The question here is at which pressure the lattice parameter c of Fe2Co2N (P4/mmm) reaches 3.598 Å, within 0.004 Å. We'll answer it with SevenNet-l3i5 calculations in SevenNet. Keep in mind that the choices are 0, 2.5, 5, 7.5 and 10 GPa. We can't do a run at any other setting.

Starting at 0 GPa, we get 3.663 Å.

We know that pressure usually shortens the lattice parameters. With the current value too high, the sensible next step is 2.5 GPa, and that gives 3.626 Å.

A linear estimate based on the last two runs says about 4.4 GPa. The nearest setting we have is 5 GPa, giving 3.611 Å.

The linear estimate from the last two runs puts the target at about 7.2 GPa. At 7.5 GPa, the nearest option, we get 3.600 Å.

That lands inside the tolerance around the target of 3.598 Å, so we stop.